Screening crystals that contain niobium for a target density of states near the Fermi level

Which of 10 crystals that contain niobium has a density of states near the Fermi level of 1.29 states/eV per atom, within 0.04 states/eV per atom? I calculate the density of states near the Fermi level with AM05 in VASP, one candidate at a time. For the structures, I used the result of a relaxation with r2SCAN done before these runs. Below, each candidate is listed with its mean atomic mass, which I already have.

```
candidate          mean atomic mass (u)
TaNbN2 (P3m1)                      75.5
TaNbCN (P3m1)                      75.0
ZrTaNb2N4 (P-6m2)                  64.3
ZrNbC (R3m)                        65.4
TaNb (Cmmm)                       136.9
KSrNbSbO6 (F-43m)                  43.7
KSrNbPO6 (F-43m)                   34.7
YNbCoAu (Amm2)                    109.4
TaNbP2 (P3m1)                      84.0
TaNbAs2 (P3m1)                    105.9
```

Among crystals that contain niobium, a higher mean atomic mass has mostly gone with a higher density of states near the Fermi level in earlier results, and this guides my choice.

1. The search begins with TaNbCN. Its density of states near the Fermi level is 0.52 states/eV per atom.
2. Since this falls short, the next candidate should have a higher mean atomic mass. I choose TaNb, at 136.9 u, and get 1.43 states/eV per atom.
3. Above the target. A crystal with a lower mean atomic mass comes next, TaNbAs2 with 105.9 u, giving 1.28 states/eV per atom.

That matches the target of 1.29 states/eV per atom within the tolerance, and I stop after three runs.